Here's the question. We have 8 crystals that contain yttrium. Which one has a band gap of 2.543 eV, within 0.100 eV? We calculate the band gap with OFR2 in VASP, one candidate at a time.

Each candidate has a known volume per atom from earlier calculations. They are listed below.

| candidate | structure | volume per atom (Å³) |
|---|---|---|
| Y2C3N6 | C2/m | 12.53 |
| YScC3N6 | Cm | 11.68 |
| YTe | WC type | 28.63 |
| YPb3 | Cu3Au type | 27.76 |
| SrYPb6 | Fm-3m | 28.89 |
| LuYAl2O6 | P4/mmm | 9.85 |
| Y2TaNbO8 | P2 | 12.09 |
| YVO4 | I4_1/a | 11.65 |

For crystals that contain yttrium, a larger volume per atom mostly goes with a smaller band gap. That is what earlier results show. So it guides our choice.

We start with SrYPb6. Its band gap comes out at 0.000 eV. Below target. Next is Y2TaNbO8, whose volume per atom is smaller, at 12.09 Å³. We get 3.616 eV. Above target. Next is Y2C3N6, whose volume per atom is larger, at 12.53 Å³. We get 2.399 eV. Here is where the search stands after three runs. Going by the results and the rule that guided us, the crystal we want should have a volume per atom between 12.09 Å³ and 12.53 Å³. No candidate left to try sits in that window. The closest result was for Y2C3N6, with 2.399 eV.